The aim is to find the biaxial strain in the (100) plane at which NiPt (P4/mmm) has a volume per atom of 13.3 Å³, to within 0.1 Å³. Calculations were carried out with HSE06 in the unnamed plane-wave code. Runs can be carried out at -1.2, 0, +1.2 and +2.4 % and at no other settings.

The first run, at 0 %, gives 13.6 Å³.

So far the value is too high. It is known that stretching a crystal usually gives it more volume. The search therefore continues with -1.2 %, and the result is 13.3 Å³. This result is close enough to the target, within the stated tolerance, and the search ends at this point.